Goal: find the pressure at which the lattice parameter a of MoB2 (P6/mmm) reaches 3.0078 Å, within 0.0020 Å. Calculated with PBEsol in the unnamed plane-wave code. Settings are limited to 0, 4, 8, 12 and 16 GPa. Other values cannot be run.

Started at 16 GPa. Result: 2.9777 Å.
The result is too low. From physics, pressure usually shortens the lattice parameters. So the search goes to 8 GPa. It gives 2.9968 Å.
By a straight line through the last two points, the target lies at about 3.4 GPa. The run at 4 GPa, the closest setting available, gives 3.0068 Å.
Close enough to 3.0078 Å. Search done after three runs.

Here are the runs in the order they were done.

```
pressure (GPa)   a (Å)
16              2.9777
8               2.9968
4               3.0068
```